Among 12 crystals that contain oxygen, a crystal with a Debye temperature of 548 K, within 10 K, was sought. Candidates were calculated one after another using MACE-MPA-0 in MACE 0.3.16. The candidates and their known mean atomic mass were as follows.

| candidate | mean atomic mass (u) |
|---|---|
| VAlNi2O6 (R3) | 29.13 |
| AuSbO2 (R-3m) | 87.68 |
| BaCuO2 (Pmma) | 58.22 |
| Ba2ZrRuO6 (P4/mmm) | 56.29 |
| LuYSc2O6 (Pm) | 44.98 |
| Mg2Zn5CdO8 (P1) | 38.49 |
| SrSc4PbO8 (Amm2) | 43.05 |
| AlIn3O6 (Cm) | 46.74 |
| Sr2ZrOsO6 (P4/mmm) | 55.27 |
| PbSbPO6 (P312) | 50.66 |
| TaTeO (Cmmm) | 108.18 |
| InCuSi2O6 (R3) | 33.05 |

Among crystals that contain oxygen, a higher mean atomic mass had mostly gone with a lower Debye temperature in earlier results, and the choice was guided by this.

The first candidate was LuYSc2O6, with a Debye temperature of 463 K. Since the last result fell short of the target, VAlNi2O6 was tried next, as its mean atomic mass of 29.13 u was lower. It gave 635 K. A straight line through the last two results gave about 37.15 u for the mean atomic mass at the target. The candidate left closest to this was Mg2Zn5CdO8, at 38.49 u, and it gave 383 K. The last two results, joined by a straight line, suggested a mean atomic mass of about 32.36 u. The next run was therefore for InCuSi2O6, at 33.05 u, and gave 549 K. The tolerance was met with this crystal, and the search ended.